The task is to find the strain along a shortest lattice vector under uniaxial stress at which GaAsP2 (single layer) has a minimum direct gap of 0.53 eV, to within 0.01 eV. The calculations use r2SCAN in GPAW. All structures had been relaxed beforehand with PBE. The choice of settings is limited to -0.75, 0, +0.75 and +1.5 %.

We start at +0.75 % and obtain 0.57 eV.

Since the value is too high and the direction is unknown, we try -0.75 %. This gives 0.51 eV.

From the last two runs, a linear estimate gives roughly -0.25 %. The nearest setting is 0 %, with a result of 0.54 eV.

This falls within the tolerance. The search is complete after three runs.

The table below lists all runs described above, in the order in which they were made.

```
strain (%)  minimum direct gap (eV)
0.75                           0.57
-0.75                          0.51
0                              0.54
```